The question addressed here is which of 10 crystals of four elements has a density of states near the Fermi level of 0.678 states/eV per atom, within 0.007 states/eV per atom. The density of states near the Fermi level is calculated with PBE+D4 in CP2K, one candidate at a time. The calculations were performed on structures relaxed beforehand with PBEsol. The known mean atomic masses of the candidates are listed in the table below.

```
candidate,structure,mean atomic mass (u)
NaAgH2O2,Pm,27.48
AlInTeC,R3m,70.35
Ca2CuCl2O2,I4/mmm,35.23
Ba2Cu2SbP,P-6m2,92.41
Lu6ZnInC2,P4/mmm,125.40
InBSbN,R3m,65.35
GaIn2AsN2,Imm2,67.05
GaIn2As2N,Imm2,77.20
GaInAsN,Pm,68.37
NaAuH2O2,Pm,42.33
```

Within crystals of four elements, earlier results show a higher density of states near the Fermi level mostly accompanying a higher mean atomic mass, which guides the selection. The first crystal calculated is NaAuH2O2, with the result 0.110 states/eV per atom. The result lies below the target. Moving to a higher mean atomic mass, the next candidate is Lu6ZnInC2, at 125.40 u, and it gives 0.679 states/eV per atom. Having reached the target after two runs, the search ends with this crystal.